Using PBEsol as run in VASP 6.6.1, calculations are performed for AlInAs2 (R3m) at several values of the biaxial strain in the (0001) plane until its minimum direct gap lies within 0.01 eV of 0.43 eV. Only the settings -1, 0, +1 and +2 % are available for the runs.

The initial run is made at 0 % and gives 0.51 eV. This is too high, and a single run does not show which way the setting should move, so a second run is made at -1 %. It gives 0.53 eV.

The result moved away from the target rather than towards it. A run on the other side, at +1 %, gives 0.47 eV. Drawing a straight line through the last two runs places the target near +2.3 %. The closest setting that can be used is +2 %, and there the result is 0.43 eV. This is close enough to the target to end the search, which took four runs in total.